To find a crystal among 13 crystals of space group P3m1 whose maximum atomic spin moment equals 2.8 μB within 0.1 μB, we calculated the maximum atomic spin moment candidate by candidate using PBE in CP2K 2026.2. The structures entering the calculations were taken from an earlier relaxation with PBEsol. The candidates and their density of states near the Fermi level, taken from earlier calculations, are summarised in the following table.

```
candidate   DOS within 0.2 eV of the Fermi level (states/eV per atom)
CoCuAg                                                          0.766
NiCuRh                                                          1.730
NiAgIr2                                                         1.393
Mn2CuSe2S                                                       0.372
CoIr                                                            2.046
ZrCr3CN3                                                        0.572
MnFe2CoGe2                                                      0.623
MnSnPN                                                          0.498
ZnCoSO                                                          0.310
Co2SO                                                           0.815
CoHgSeO                                                         0.747
FeCoPt                                                          1.111
LaTiO3                                                          0.872
```

For crystals of space group P3m1, a higher density of states near the Fermi level has mostly been found alongside a smaller maximum atomic spin moment in earlier results, which informed the order in which candidates were examined.

For the first candidate, CoIr, we obtain a maximum atomic spin moment of 0.0 μB. As the value lies below the target, the search continued with FeCoPt, which has a lower density of states near the Fermi level of 1.111 states/eV per atom and gives 2.9 μB. This crystal is therefore the one sought, and the search ended after two runs.